I searched for the share of Nb replaced by Ta that gave SrNb3C6 (R3m) a lattice parameter c of 3.2621 Å within 0.0030 Å, calculating each setting with PET-MAD-S 1.6 in UPET. The set of settings open to calculation was 0, 33.3, 66.7 and 100 %, and nothing else.

Starting at 66.7 %, I got 3.2815 Å. The value was above the target, but a single run gave no direction, so I tried 33.3 % as well. That gave 3.3022 Å. A linear estimate from the previous two points gave about 98 %. I ran the nearest available setting, 100 %, which gave 3.2639 Å. With that run inside the tolerance, the search was complete after three runs.